A search of crystals of three elements for a specified minimum direct gap

Using LDA in FLEUR, we compute the minimum direct gap of 11 crystals of three elements one by one until a candidate reaches 0.98 eV within 0.10 eV. Before computing these values, we optimize the structures with r2SCAN.

The table below lists the mean atomic mass, which we know in advance for all candidates.

| candidate | mean atomic mass (u) |
|---|---|
| Zr3HfO8 (I-42m) | 48 |
| Pb6Te5Se (P-3m1) | 163 |
| BaWSe4 (I4_1/a) | 106 |
| GaTlSe2 (I4/mcm) | 108 |
| Lu4Ti3O12 (R-3) | 54 |
| Si3SnO8 (Cmmm) | 28 |
| NaNbN2 (R-3m) | 36 |
| MgZn4O5 (C2/m) | 37 |
| ZrSnO4 (Cmmm) | 46 |
| Si7PbC8 (F-43m) | 31 |
| SrSbH (R3m) | 70 |

The choice of candidates follows a trend seen in earlier results for crystals of three elements. In these, a higher mean atomic mass usually comes with a smaller minimum direct gap.

The search begins with Zr3HfO8, which yields 4.12 eV.

This is too high, so we turn to a crystal with a higher mean atomic mass: Pb6Te5Se, with a mean atomic mass of 163 u, gives 0.63 eV.

This is too low, so we turn to a crystal with a lower mean atomic mass: GaTlSe2, with a mean atomic mass of 108 u, gives 0.37 eV.

The result for GaTlSe2 moves away from the target, against the rule of thumb, so the mean atomic mass is not all that counts. We continue the search. Since the result is too low, the next candidate has a lower mean atomic mass. SrSbH (70 u) gives 1.41 eV.

The value exceeds the target. We therefore choose BaWSe4, whose mean atomic mass is higher at 106 u, and obtain 0.97 eV.

The search ends with BaWSe4, whose value of 0.97 eV matches 0.98 eV within the tolerance.